The aim is to determine the pressure at which the lattice parameter c of HgPSe2 (R-3m) reaches 20.5158 Å to within 0.0100 Å. The question is addressed through calculations with PBE in VASP 6.6.1. Runs were possible at 0, 0.5, 1 and 1.5 GPa only, and the discussion below is confined to these settings.

As a starting point, the calculation at 0 GPa gives 20.6983 Å. At 1 GPa, the calculation gives 20.5222 Å. This setting was selected because the preceding value was too high and because pressure usually shortens the lattice parameters. This is sufficiently close to the target value of 20.5158 Å, and the search ends here.